# Finding the strain along [0001] under uniaxial stress at which ZnO (wurtzite) reaches a target volume per atom

In this exercise, we look for the strain along [0001] under uniaxial stress at which ZnO (wurtzite) has a volume per atom of 12.28 Å³, to within 0.01 Å³. The calculations use revPBE+D3(BJ) in CP2K 2026.2. The available runs cover -1, 0, +1 and +2 %, and no other settings.

We start at 0 % and get 12.18 Å³. So far the value is too low. Since stretching a crystal usually gives it more volume, the next run uses +1 %, which gives 12.23 Å³. From a straight line through the last two points, the target should lie near +2.0 %. The closest setting we can use is +2 %, and there the result is 12.27 Å³. The result is within the tolerance, and the search is finished after three runs.